A search among films with (10-10) faces for a wanted ionisation energy

The question is this. Which of 11 films with (10-10) faces has an ionisation energy of 5.13 eV, within 0.10 eV? The ionisation energy is calculated for one candidate at a time, with PBEsol in VASP. The crystal structures had been relaxed beforehand with PBE. The table below gives the band gap of each candidate, taken from earlier calculations.

| candidate | crystal structure | film | band gap (eV) |
|---|---|---|---|
| InP(10-10) | wurtzite | 14.5 Å | 0.8 |
| Rb2SnF6(10-10) | P-3m1 | 21.4 Å | 5.1 |
| KAlMo2O8(10-10) | P-3m1 | 9.7 Å | 0.6 |
| BaLiBi(10-10) | P-62m | 21.8 Å | 0.4 |
| Cs2BrCl(10-10) | R-3m | 7.4 Å | 3.7 |
| NaS(10-10) | P-62m | 11.1 Å | 0.2 |
| Pb3Te2S(10-10) | P-3m1 | 15.6 Å | 0.5 |
| AlN(10-10) | wurtzite | 5.4 Å | 2.5 |
| GaAs(10-10) | wurtzite | 14.1 Å | 0.6 |
| HgSe(10-10) | P3_221 | 4.9 Å | 0.9 |
| MgS(10-10) | P6_3mc | 7.0 Å | 2.7 |

Among films with (10-10) faces, a larger band gap mostly goes with a higher ionisation energy. We use this to guide the search.

We begin with Rb2SnF6(10-10). The result is 7.42 eV. This is too high. The next candidate should have a smaller band gap. We take AlN(10-10), with a band gap of 2.5 eV. It gives 5.72 eV. The result lies above the target. We therefore turn to a crystal with a smaller band gap: HgSe(10-10), at 0.9 eV. Its value is 5.31 eV. The last two results define a straight line. It reaches the target at a band gap of about 0.2 eV. Among those left, NaS(10-10) is closest, at 0.2 eV, and gives 3.78 eV. A straight line through the last two results puts the target at a band gap of about 0.8 eV. Of the remaining candidates, InP(10-10) comes nearest, at 0.8 eV. It gives 5.16 eV. With this result the target is met. The search ends here.